Finding the strain along [001] under uniaxial stress that gives Ta2PbO6 (Pnma) a target minimum direct gap

This section searches for the strain along [001] under uniaxial stress at which Ta2PbO6 (Pnma) has a minimum direct gap of 2.531 eV, within 0.009 eV. The runs use PBEsol in VASP 6.6.1. At present, the runs are limited to -0.8, 0, +0.8 and +1.6 %.

The search opens with a run at 0 %, which gives 2.550 eV.
This is too high, and one run does not show which way to go, so a second run follows at +1.6 %. It gives 2.643 eV.
Since the result moved in the wrong direction, -0.8 %, on the other side, is tried next and gives 2.507 eV.
No setting meets the tolerance. The target of 2.531 eV lies between the results for -0.8 % and 0 %, which are neighbouring settings, but neither is close enough. The closer one is 0 %, with 2.550 eV. A straight line between the two results reaches the target at about -0.35 %.

All runs from the description above are collected here in the order of execution.

```
strain (%),minimum direct gap (eV)
0,2.550
1.6,2.643
-0.8,2.507
```